## Which pressure gives ZnAg2SnS4 (I-42m) the mean nearest-neighbour distance we want?

The task is to find the pressure at which ZnAg2SnS4 (I-42m) has a mean nearest-neighbour distance of 2.3742 Å, within 0.0030 Å. I use PET-OMAD-S in UPET for the calculations. You can choose among 0, 1.5, 3, 4.5 and 6 GPa, since these are the settings at which runs can be done.

I begin with 0 GPa, which yields 2.3916 Å.

The value so far is too high. Since pressure usually brings the atoms closer together, I know which side to search on, and I try 1.5 GPa next. It gives 2.3731 Å.

That is within the tolerance, which ends the search.